**Controlling the band gap of In2CdO4 (spinel) by share of In replaced by Ga**

For In2CdO4 (spinel), we seek the share of In replaced by Ga at which the band gap comes to 1.6 eV within 0.1 eV, using PBE calculations in Quantum ESPRESSO. Calculations are available only at 0, 25, 50, 75 and 100 %, so the answer must be chosen from these settings.

In the first run, at 25 %, the value obtained is 1.0 eV. The value is below the target. As a single point gives no direction, the next run is at 0 %, which yields 0.9 eV. That step moved away from the target. The search therefore turns to the other side, at 50 %, and obtains 1.1 eV. Still short of the target, the search continues in the same direction at 75 %, which yields 1.3 eV. A further step in the same direction, to 100 %, gives 1.6 eV, the last one having fallen short of the target. The target is reached at 100 %, where the value is 1.6 eV. In all, five runs were needed.